The target is a minimum direct gap of 0.8 eV, within 0.1 eV, and the candidates are 11 films that contain aluminium. Calculations with PBE in VASP are run for one candidate after another.

Before the search begins, the mean nearest-neighbour distance of each candidate is taken from earlier calculations and listed in the table that follows.

| candidate | crystal structure | film | mean nearest-neighbour distance (Å) |
|---|---|---|---|
| Al2InAs2P(100) | Imm2 | 4.1 Å | 2.404 |
| AlGa2P2N(010) | – | 7 Å, P at the surface | 2.048 |
| LiAlO2(11-20) | R-3m | 7.1 Å | 1.879 |
| GaAlSb2(010) | Pmc2_1 | 7.6 Å | 2.658 |
| Al4AsP3(11-20) | R3m | 9.8 Å | 2.368 |
| Ga3AlN4(010) | Cm | 8.0 Å | 1.889 |
| Al4SbAs3(010) | Cm | 8.3 Å | 2.487 |
| Sc2AlN3(001) | Immm | 18.5 Å | 2.109 |
| Al3GaSb4(11-20) | R3m | 4.4 Å | 2.644 |
| Al2GaP3(010) | Cc | 11.7 Å | 2.358 |
| Al6SbAs4P(010) | Cm | 12.3 Å | 2.451 |

In earlier results for films that contain aluminium, the minimum direct gap mostly falls as the mean nearest-neighbour distance rises, so that a larger mean nearest-neighbour distance goes with a smaller minimum direct gap. The candidates are chosen accordingly. The first crystal to be calculated is Al2GaP3(010), and the result is 1.6 eV. The result is above the target. The search therefore moves to a crystal with a larger mean nearest-neighbour distance, GaAlSb2(010) (2.658 Å), which gives 0.8 eV. This value matches 0.8 eV within the tolerance, so this crystal is the one that was looked for.